Crystals that contain aluminium: locating a crystal by its Young's modulus

Calculations with r2SCAN in the unnamed code, done one candidate at a time, were used to find which of 13 crystals that contain aluminium has a Young's modulus of 222 GPa, within 10 GPa.

Known formation energies from earlier calculations, per candidate:

```
candidate,formation energy (eV/atom)
AlInCu2O4 (P-3m1),-1.699
ScAl3O6 (R-3),-3.319
AlBO3 (R-3c),-2.958
ZrHf2AlN (Cmc2_1),-1.070
AlIn2Sb3 (P-3m1),-0.020
Sc3AlN4 (R-3m),-1.948
LaLuAl2O6 (P-3m1),-3.395
YAlO3 (cubic perovskite),-3.526
AlGa3In2N6 (P3m1),-0.532
AlIn3P3N (P3m1),-0.272
Al4Co2AgRu (I4/mmm),-0.438
Al2SbAs (P-4m2),-0.414
Al3Ag (I4/mmm),0.063
```

In crystals that contain aluminium, the formation energy and Young's modulus have mostly moved in opposite directions in earlier results: a higher formation energy, a lower Young's modulus. That is used to pick the next candidate. First candidate: AlBO3, with a Young's modulus of 375 GPa. The result is too high. ZrHf2AlN, whose formation energy is −1.070 eV/atom and so higher, gives 255 GPa. From a straight-line estimate the target should lie at a formation energy of about −0.551 eV/atom. Next is AlGa3In2N6 (−0.532 eV/atom), giving 219 GPa. This crystal meets the target within the tolerance. Total: three runs.